Target: an effective hole mass of 0.58 mₑ, within 0.04 mₑ, among 10 crystals of four elements. Each candidate is calculated separately with PBEsol in VASP.

The candidates and their band gap, taken from earlier calculations:

```
candidate   structure  band gap (eV)
MgHgSi2S6          R3            1.4
AlGaAg2O4       P-6m2            1.0
AlB2AsP2        I-4m2            0.4
Be3Cd3SeS5         Cm            1.8
AlAgSiTe4         I-4            0.9
ZnCd3SeS3          Pm            1.1
ScAl2InN4        R-3m            1.4
Zr2SiSnO8        Pmmm            1.6
CaAlSbO        P6_3mc            1.3
Mg4ScAlO7    P6_3/mmc            3.4
```

For crystals of four elements, earlier results indicate that the effective hole mass is mostly larger when the band gap is larger. This is used to select candidates.

Run 1: AlAgSiTe4, effective hole mass 0.25 mₑ. Since the result falls short of the target, the search turns to CaAlSbO, whose band gap is larger, at 1.3 eV. Its result is 0.29 mₑ. The result is too low. Zr2SiSnO8, with a larger band gap of 1.6 eV, follows and gives 2.19 mₑ. Too high. Moving to a smaller band gap, MgHgSi2S6 (1.4 eV) is calculated next and gives 0.57 mₑ. This meets the target within the tolerance, and the search among the crystals ends here.